Our goal is a band gap of 5.0 eV, within 0.2 eV, among 10 crystals of four elements. We compute the band gap of one candidate after another with HSE06 in VASP 6.6.1. All structures here are relaxed beforehand with PBE. We already know the mean atomic mass of every candidate, as the table shows.

| candidate | mean atomic mass (u) |
|---|---|
| BaTi3Pb2O9 (P3m1) | 56 |
| ScZnGaO4 (R3m) | 35 |
| K2SnPbCl6 (P4/mmm) | 62 |
| La2MgTiO6 (R-3) | 45 |
| Ge2Sn2TeSe3 (Cm) | 93 |
| Hg4TeSeS2 (P3m1) | 134 |
| KNbCu2Se4 (Ama2) | 72 |
| Be3HgSeS3 (P3m1) | 50 |
| HfMn2SnO6 (R3) | 50 |
| Mg3ZnSi4N8 (P1) | 23 |

For crystals of four elements, earlier results link a higher mean atomic mass to a smaller band gap in most cases. We let this steer the search.

First we calculate HfMn2SnO6, which gives a band gap of 3.3 eV. The result falls short, so we pick ScZnGaO4, whose mean atomic mass is lower at 35 u. We obtain 4.0 eV. Since the value lies below the target, we move to a lower mean atomic mass and take Mg3ZnSi4N8, at 23 u. It yields 5.0 eV. This is the crystal we are looking for, so the search stops here.